We want the shear strain between [0001] and [1-100] at which Si7SnC8 (R3m) has a band gap of 0.81 eV, within 0.01 eV. To find it, runs are made with optB88-vdW in CP2K 2026.2. Before these calculations, the structures were relaxed with PBEsol. The choice of settings is limited to 0, +1.2, +2.4 and +3.6 %, and no further values can be calculated.

The search starts at 0 %. The result there is 0.90 eV. With the first setting already at the limit of the range and its result too high, every remaining candidate lies on one side. Next in line is +1.2 %, with a result of 0.89 eV. The last step helped but did not reach the target. The next run, further along at +2.4 %, gives 0.86 eV. A linear estimate from the last two runs puts the target at roughly +4.4 %. We therefore run at +3.6 %, the closest available setting, and obtain 0.81 eV. The result falls within the tolerance, so no further runs are needed. In all, four runs were made.